To find which of 11 elemental crystals reaches a maximum zone-centre phonon frequency without LO shift of 276.0 cm⁻¹, to within 10.0 cm⁻¹, the candidates go through PET-MAD-S 1.6 calculations in UPET 0.3.1 one at a time.

Earlier calculations supply one number per candidate, the volume per atom:

| candidate | structure | volume per atom (Å³) |
|---|---|---|
| Si | Ia-3 | 18.356 |
| Sn | diamond | 35.625 |
| Li | R-3m | 21.081 |
| Mg | hcp | 22.767 |
| Sn | I4_1/amd | 27.585 |
| Ga | Cmce | 19.177 |
| Al | hcp | 16.008 |
| In | I4_1/amd | 26.912 |
| Be | hcp | 7.969 |
| Rh | hcp | 13.842 |
| Nb | P6/mmm | 18.474 |

The search is guided by earlier results for elemental crystals, in which a larger volume per atom usually came with a lower maximum zone-centre phonon frequency without LO shift.

The search starts with Be, whose maximum zone-centre phonon frequency without LO shift turns out to be 658.7 cm⁻¹. The value is above the target, so the next choice is In, with a larger volume per atom of 26.912 Å³, and it gives 123.1 cm⁻¹. If the last two results are joined by a straight line, the target falls at a volume per atom of roughly 21.504 Å³. Of the remaining crystals, Li (21.081 Å³) is nearest, and it yields 281.8 cm⁻¹. The value lies within the tolerance, which makes this crystal the answer to the search.